**The biaxial strain in its plane at which Mo2Se3S (single layer) reaches the wanted minimum direct gap**

In this part we want to find the biaxial strain in its plane at which the minimum direct gap of Mo2Se3S (single layer) reaches 1.573 eV, within 0.020 eV. To answer this we ran calculations with r2SCAN in GPAW. The calculations could be done at -1.6, -0.8, 0, +0.8 and +1.6 % only.

The first run, at +1.6 %, gives 1.405 eV. The value from the first run, at the extreme setting, was too low. With only one direction left to go, we moved on to +0.8 %. This run gave 1.481 eV.

Following a straight line through the two latest points, the target should be at roughly -0.17 %. At 0 %, the closest setting available, we get 1.561 eV. This is close enough to 1.573 eV, and we are done after three runs.